Task: find which of 11 crystals that contain bromine had a Young's modulus of 15.68 GPa, within 2.00 GPa. The Young's modulus was calculated with PET-MAD-S 1.6 in UPET 0.3.1, one candidate at a time. The mean nearest-neighbour distance of each candidate was already known from earlier calculations:

```
candidate	structure	mean nearest-neighbour distance (Å)
Cs5RbBr6	P2/m	3.693
Cs2GeSnBr6	P4/mmm	3.032
Ge4Sb2IBr	Cm	2.838
LiCuBrF	R3m	2.145
SrCaAsBr	P4/mmm	3.048
Th2BrN2Cl	P2_1/m	2.640
Cs4Pb4I9Br3	Pm	3.291
Rb3BrCl2	P-6m2	3.334
Rb4PBr	P-6m2	3.383
Cs2AgAsBr6	P4/mmm	2.887
Ag2BrF	R-3m	2.600
```

The next candidate was chosen using earlier results for crystals that contain bromine, in which a larger mean nearest-neighbour distance mostly came with a lower Young's modulus.

Run 1 was on Rb3BrCl2. The Young's modulus came to 8.13 GPa. To bring the value up toward the target, a smaller mean nearest-neighbour distance was tried: SrCaAsBr, at 3.048 Å, which gave 73.22 GPa. A straight line through the last two results put the target at a mean nearest-neighbour distance of about 3.301 Å. Of those left, Cs4Pb4I9Br3 came nearest (3.291 Å) and gave 16.01 GPa. That matched the target of 15.68 GPa within the tolerance, and the search among crystals stopped here.